The task is to find one of 12 films with (11-20) faces whose ionisation energy is 5.91 eV, within 0.10 eV. The ionisation energy is obtained from calculations with BLYP in SIESTA 5.4.2, made for a single candidate at a time. All structures had first been relaxed with PBEsol, and the present calculations were carried out on these relaxed structures. The band gap of each candidate is already known from earlier calculations and is listed in the following table.

| candidate | crystal structure | film | band gap (eV) |
|---|---|---|---|
| Y3Al3Se2O7(11-20) | – | 8 Å, Se at the surface | 2.647 |
| ScInO3(11-20) | R3c | 5.4 Å | 2.051 |
| LuYO3(11-20) | P3m1 | 3.6 Å | 3.062 |
| ScAlN2(11-20) | R-3m | 6.1 Å | 1.305 |
| Ga3SbAsP(11-20) | P3m1 | 8.1 Å | 0.979 |
| Al4C3(11-20) | R-3m | 5.0 Å | 0.315 |
| ZnTe(11-20) | wurtzite | 8.6 Å | 2.370 |
| Y3Al3S2O7(11-20) | – | 8 Å, S at the surface | 3.104 |
| Li2NbBiO6(11-20) | R-3 | 5.2 Å | 1.150 |
| SnGeSiC(11-20) | R3m | 7.5 Å | 0.186 |
| GaInAs2(11-20) | P3m1 | 4.1 Å | 1.771 |
| YAlO3(11-20) | – | 8 Å, O at the surface | 4.168 |

For films with (11-20) faces, earlier results suggest a simple guide: a larger band gap usually comes with a higher ionisation energy. The choice of candidates follows this rule.

For the first candidate, SnGeSiC(11-20), the ionisation energy is found to be 4.12 eV.

This is too low, so a crystal with a larger band gap comes next: ScInO3(11-20), whose band gap is 2.051 eV. It gives 6.15 eV.

Taking the last two results as lying on a straight line, one expects the target near a band gap of 1.831 eV. We therefore calculate GaInAs2(11-20), whose band gap of 1.771 eV is the closest left, and obtain 5.06 eV.

With the value of 6.15 eV for ScInO3(11-20) as the nearest result, the search has reached its end. What has been computed so far, read together with the rule that shaped the search, requires a band gap between 1.771 eV and 2.051 eV. Among the candidates still untried, none has a band gap in that range.